Finding a crystal with a chosen ionisation energy among films with (001) faces

Among 10 films with (001) faces, we seek one whose ionisation energy equals 8.411 eV within 0.100 eV, evaluating the candidates one after another with HSE06@PBE in GPAW. The crystal structures used here had been relaxed beforehand with a different method, PBE. Values of the band gap from earlier calculations are available for all candidates and appear in the table that follows.

| candidate | crystal structure | film | band gap (eV) |
|---|---|---|---|
| BaAg2SnS4(001) | I222 | 4.2 Å | 3.02 |
| Bi2Se3(001) | Pnma | 17.1 Å | 1.54 |
| WPbO4(001) | I4_1/a | 6.1 Å | 4.93 |
| NaBiSe2(001) | Fd-3m | 12.1 Å | 2.07 |
| Si2Ge(001) | C2/c | 9.7 Å, H-capped | 1.40 |
| PbF2(001) | Pnma | 7.8 Å | 5.70 |
| HfO2(001) | P2_1/c | 7.9 Å | 6.12 |
| HfSnO4(001) | P2/c | 7.9 Å | 3.83 |
| ZrO2(001) | P2_1/c | 10.6 Å | 5.81 |
| Zr5Se2O8(001) | – | 14 Å, Se at the surface | 3.01 |

For films with (001) faces, earlier results indicate that the ionisation energy is mostly higher where the band gap is larger, and the search made use of this.

For the first candidate, Zr5Se2O8(001), the calculation gives 6.780 eV.

With the result too low, the search moves to WPbO4(001), whose band gap of 4.93 eV is larger, and obtains 8.281 eV.

The value falls short of the target, so the next candidate has a larger band gap. This is PbF2(001), with 5.70 eV, and it gives 7.699 eV.

Against the rule of thumb, the step to PbF2(001) moved the result away from the target. The band gap is therefore not all that matters, and we carry on. Since the result lies below the target, we turn to a crystal with a larger band gap, namely HfO2(001) (6.12 eV), which yields 8.444 eV.

After four runs, HfO2(001) gives 8.444 eV, which meets the target of 8.411 eV.